Strain along [110] under uniaxial stress and the volume per atom of Zr10CrSb5 (I422)

At which strain along [110] under uniaxial stress does the volume per atom of Zr10CrSb5 (I422) reach 22.376 Å³, within 0.020 Å³? Calculations with revPBE in SIESTA 5.4.2 answer this. We can compute results at -1, 0, +1 and +2 %, and at no other setting.

At +2 %, the first run yields 22.497 Å³. A value that is too high calls for a change of setting. Since stretching a crystal usually gives it more volume, the change went toward 0 %. This gave 22.274 Å³. A straight line through the last two runs reaches the target at about +0.9 %. The nearest available setting is +1 %. It gives 22.384 Å³. This meets the target of 22.376 Å³ within the tolerance. The search ends after three runs.